### Searching crystals that contain hafnium for a given degree of spin polarisation near the Fermi level

We search 11 crystals that contain hafnium for a degree of spin polarisation near the Fermi level of 47 %, allowing 4 %. The candidates are calculated one after another with PBE, using GPAW 26.7.0. These calculations use structures that had already been relaxed with PBEsol.

Below, each candidate is listed with its mean atomic mass, which is known beforehand.

```
candidate,mean atomic mass (u)
HfVN2 (P4/mmm),64.4
HfRuPb2O6 (I4/m),79.0
HfFe2 (cubic Laves),96.7
HfCrN2 (P-6m2),64.6
HfRuN2 (P4/mmm),76.9
HfVO4 (Cmmm),48.9
HfVS4 (P-4m2),59.6
Hf5Co4Ni (P4/mmm),118.7
HfCo2Pt2 (I4/mmm),137.3
HfCrCN (P4/mmm),64.1
HfRuSn2O6 (Fm-3m),61.3
```

The choice is guided by earlier results for crystals that contain hafnium, in which a higher mean atomic mass mostly comes with a lower degree of spin polarisation near the Fermi level.

1. The first candidate is HfVN2, with a degree of spin polarisation near the Fermi level of 42 %.
2. The value falls short of the target, which points to a crystal with a lower mean atomic mass. HfRuSn2O6 has 61.3 u, and its calculation gives 85 %.
3. Too high. A higher mean atomic mass should help, so the next candidate is HfCrCN, with a mean atomic mass of 64.1 u. It gives 47 %.

The search is therefore complete after three runs, and this crystal is the answer.